## A wanted density among crystals of space group Cmmm

Target: a density of 10.2 g/cm³, tolerance 0.2 g/cm³, among 9 crystals of space group Cmmm. The calculations use LDA in VASP 6.6.1 and treat one candidate at a time.

For every candidate, the mean atomic mass is known in advance:

| candidate | mean atomic mass (u) |
|---|---|
| NbIr2RuO8 | 59 |
| ZrHfO4 | 56 |
| LiLa4CuO8 | 54 |
| CuRuMo2 | 89 |
| SiCO4 | 17 |
| ZrSiO4 | 31 |
| AuBiH4 | 68 |
| LaGa2Ni | 84 |
| Hf2VWO8 | 60 |

In crystals of space group Cmmm, a higher mean atomic mass usually comes with a higher density, according to earlier results. The search relies on this.

The search begins with SiCO4, whose density is 4.1 g/cm³. That is too low, so the next candidate has a higher mean atomic mass: CuRuMo2, at 89 u. It gives 10.9 g/cm³. A linear estimate points to a mean atomic mass of roughly 82 u. The closest remaining candidate is LaGa2Ni, with 84 u. It yields 7.5 g/cm³. No candidate is left to try in the range that matters. The rule guiding the search, together with the results so far, puts the mean atomic mass of the wanted crystal between 84 u and 89 u. The closest value so far is 10.9 g/cm³, for CuRuMo2. The search ends here.